We seek, among 15 crystals of space group Cm, a crystal with a minimum direct gap of 2.19 eV. A deviation of 0.09 eV is accepted. Each candidate is calculated separately with PBEsol, using VASP. Each candidate's formation energy is available from earlier calculations. These values appear in the table that follows.

\begin{tabular}{lr}
\hline
candidate & formation energy (eV/atom) \\
\hline
Sc3AlIn3N7 & -0.951 \\
TaNbO5 & -2.830 \\
Ti3GeO8 & -2.797 \\
Mg3Zn2HgO6 & -1.877 \\
SiGe3Sn2N8 & -0.176 \\
GaBiO3 & -1.627 \\
Y2AlGaAs4 & -0.533 \\
Y2VAlO7 & -3.194 \\
Mg3SnO4 & -2.293 \\
AlGa3SbAs3 & -0.274 \\
Al2B3P5 & -0.281 \\
Ta2BiPSe4O4 & -1.315 \\
Be5HgTe6 & -0.286 \\
Hf3Ti3N4O6 & -2.659 \\
Sc2AlBiO6 & -2.788 \\
\hline
\end{tabular}

Earlier results suggest a rule that holds for crystals of space group Cm. Where the formation energy is higher, the minimum direct gap is mostly smaller. We follow this rule in choosing candidates. We begin with Y2VAlO7. The result is 2.88 eV. This is too high. The next candidate should have a higher formation energy. We take Mg3SnO4, with a formation energy of −2.293 eV/atom. It gives 2.12 eV. The result matches the target of 2.19 eV. This crystal is the one sought.